To identify the biaxial strain in the (11-20) plane giving a volume per atom of 11.90 Å³ (tolerance 0.02 Å³) for Ti8C5 (R-3m), we performed PBEsol calculations in the unnamed plane-wave code at several settings. Runs are available at -1, -0.5, 0, +0.5 and +1 % and at no other settings.

A calculation at 0 % gives a value of 12.07 Å³. Because stretching a crystal usually gives it more volume, a result that is too high points towards −0.5 %. The calculation at that setting gives 11.98 Å³. From the last two runs, a linear estimate puts the target at approximately −0.94 %. At −1 %, the closest available setting, the value is 11.89 Å³. As this falls within the tolerance, the search stops, having taken three runs in total.

For completeness, the calculations are collected in the following table in chronological order.

```
strain (%),volume per atom (Å³)
0,12.07
-0.5,11.98
-1,11.89
```